The objective is a mean nearest-neighbour distance of 1.5271 Å for Ba2MgB6O12 (R-3), to within 0.0005 Å, by adjusting the pressure. Each run is a PBE calculation in VASP 6.6.1. Only the following settings can be evaluated: 0, 1.5, 3 and 4.5 GPa.

The starting point is 0 GPa. The result there is 1.5310 Å. With the result too high, the next setting is chosen on the side indicated by physics: pressure usually brings the atoms closer together. The run at 3 GPa returns 1.5237 Å. Drawing a straight line through the two most recent results gives an estimate of about 1.6 GPa. At 1.5 GPa, the nearest setting available, the value is 1.5272 Å. This is within the tolerance of the target, and the search ends.

The table below lists each run described above, in the order performed.

| pressure (GPa) | mean nearest-neighbour distance (Å) |
|---|---|
| 0 | 1.5310 |
| 3 | 1.5237 |
| 1.5 | 1.5272 |